This section searches for the pressure that gives ZnSnS2 (P-6m2) a volume per atom of 26.99 Å³, with a tolerance of 0.07 Å³. All runs use optB88-vdW, as implemented in SIESTA. The available settings are limited to 0, 0.5, 1 and 1.5 GPa.

A first calculation at 1.5 GPa gives 26.04 Å³.

It is known that pressure lowers the volume per atom. With the value so far too low, the search moves to 0.5 GPa, which yields 26.94 Å³. The target value 26.99 Å³ is reached within the tolerance, which ends the search.